The aim is to find the biaxial strain in the (0001) plane at which Ge2Sn3C (P3m1) has a mean nearest-neighbour distance of 2.4053 Å, to within 0.0005 Å. The runs use optB88-vdW in SIESTA 5.4.2. The choice is limited to -3.6, -2.4, -1.2 and 0 %. Settings in between can't be run.

At 0 %, the result is 2.4101 Å.

So far the result is too high. We know that stretching a crystal usually moves its atoms apart. That points to −1.2 %, which gives 2.4055 Å. Good enough. The search is finished.